We want the mean nearest-neighbour distance of TaNbCo6 (P4/mmm) to be 2.520 Å, within 0.002 Å. The question is which pressure gives this. Calculations with PBE in SIESTA 5.4.2 answer it. Calculations are available only at 0, 4, 8, 12 and 16 GPa.

The first run is at 0 GPa. It gives 2.565 Å. The value so far is too high. We know that pressure usually brings the atoms closer together. So the next setting is 8 GPa, on the side this points to. It gives 2.541 Å. A linear estimate from the last two runs gives about 15.0 GPa. The nearest available setting is 16 GPa. There we get 2.520 Å. The result lies within the tolerance. We are done after three runs.